Screening crystals that contain titanium for a target volume per atom

Of 12 crystals that contain titanium, the aim was to identify one with a volume per atom of 10.99 Å³, to within 0.20 Å³. The volume per atom was obtained with PBEsol in Quantum ESPRESSO 7.5, candidate by candidate. The mean atomic mass of each candidate was already known and is listed in the following table.

| candidate | structure | mean atomic mass (u) |
|---|---|---|
| Ti2NbN3 | Cmmm | 38.44 |
| TiTaRu2 | P4/mmm | 107.74 |
| TiNi4PbO8 | F-43m | 44.13 |
| Zr2HfTi3N6 | C2/m | 49.05 |
| TiWCN | P3m1 | 64.43 |
| Sr2TiRuO6 | I4/m | 42.02 |
| ZrHf2TiO8 | Pmm2 | 52.01 |
| TiZn2Ni | Heusler | 59.33 |
| TiNi2Au | Heusler | 90.56 |
| ZrTiO4 | Pmmm | 33.85 |
| Ti2TaVSi4 | Pmmm | 55.00 |
| TiGeO4 | P2_1/c | 30.75 |

In selecting candidates, I relied on the trend found earlier for crystals that contain titanium: those with a higher mean atomic mass mostly showed a larger volume per atom.

The first candidate was Ti2NbN3, whose volume per atom came out as 9.74 Å³.

As the result lay below the target, Ti2TaVSi4 was taken next for its higher mean atomic mass of 55.00 u, and it gave 14.07 Å³.

A linear estimate from the last two results put the target near a mean atomic mass of 43.22 u. The closest remaining candidate was TiNi4PbO8 (44.13 u), which gave 10.85 Å³.

This crystal met the target within the tolerance, which concluded the search after three runs.